The task: find the strain along [110] under uniaxial stress at which MgMn2S4 (spinel) has a mean nearest-neighbour distance of 2.3041 Å, give or take 0.0006 Å. Each trial is an LDA calculation run in GPAW. For this exercise, a calculation can be done at -4.5, -3, -1.5 and 0 %, but not in between or beyond these values.

Our first try is at 0 %, and it comes out at 2.3087 Å. With the result too high, we use a piece of physics: stretching a crystal usually moves its atoms apart. That puts the next setting at −3 %, and the calculation gives 2.3006 Å. Drawing a straight line through the last two points, we expect the target near −1.7 %. We run the closest setting, −1.5 %, and get 2.3045 Å. This is within the tolerance, so the search ends here.